### Pressure and the volume per atom of Ag2PdO2 (Immm)

At which pressure does Ag2PdO2 (Immm) reach a volume per atom of 13.168 Å³, to within 0.040 Å³? This is settled by r2SCAN calculations run in VASP 6.6.1. Of all possible settings, only 0, 2, 4 and 8 GPa can be used in a run.

The search starts at 0 GPa, which gives 13.641 Å³. Result too high at this point. It is known that pressure lowers the volume per atom. Following that, 2 GPa was tried and gave 13.396 Å³.

Fitting a straight line to the last pair of runs points to about 3.9 GPa. At 4 GPa, the nearest setting on offer, the result is 13.179 Å³. Close enough to 13.168 Å³. Done after three runs.